We want the biaxial strain in the (001) plane at which Mg3Zn3W2N8 (Pm) has a band gap of 2.87 eV, to within 0.01 eV. The runs below use PBEsol in VASP 6.6.1. Only the settings -1.5, 0, +1.5 and +3 % can be used here, so any value in between has to be judged from these runs.

The first run, at -1.5 %, gives 2.99 eV. Starting from an extreme setting, the first result was too high. Settings on that side are exhausted by definition, so we move inward to 0 %. The result there is 2.96 eV.

Since the last step moved toward the target without reaching it, we go further, to +1.5 %, and obtain 2.87 eV. Done after three runs: the setting +1.5 % gives 2.87 eV, within tolerance.